In this section I try to find which of 9 tin-doped crystals has a substitution energy of 0.69 eV to within 0.10 eV, calculating the substitution energy of one candidate after another with HSE06 in the unnamed plane-wave code.

From earlier calculations, the change in volume per atom is available for every candidate, as shown in the following table.

\begin{tabular}{lrrr}
\hline
candidate & crystal structure & defect & change in volume (\%) \\
\hline
NiPdGe & P4/nmm & Sn-doped, cell of 24 atoms & 2.23 \\
LaGa2PtIr & Cmme & Sn-doped, cell of 30 atoms & 1.29 \\
La2BiO2 & I4/mmm & Sn-doped, cell of 25 atoms & 0.35 \\
Nb2WSi3C6 & P3m1 & Sn-doped, cell of 48 atoms & 4.26 \\
Sr2ZnSb2 & Ibam & Sn-doped, cell of 30 atoms & 0.14 \\
GaCd2AgTe4 & I-42m & Sn-doped, cell of 32 atoms & 2.05 \\
LiRuBi2O6 & P2\_1/c & Sn-doped, cell of 40 atoms & -0.02 \\
CoSi2 & fluorite & Sn-doped, cell of 24 atoms & 6.73 \\
SiC & R3m & Sn-doped, cell of 40 atoms & 2.40 \\
\hline
\end{tabular}

Since earlier results for tin-doped crystals show that a larger change in volume per atom generally comes with a higher substitution energy, this was used as a guide in the search.

The first calculation was done for Sn-doped GaCd2AgTe4, and the result is 1.34 eV. As this is too high, a crystal with a smaller change in volume per atom was needed, so Sn-doped LaGa2PtIr (change in volume per atom of 1.29 %) came next and gave 0.64 eV. As this falls within the allowed deviation from 0.69 eV, this crystal is the one that was sought, and the search stopped here.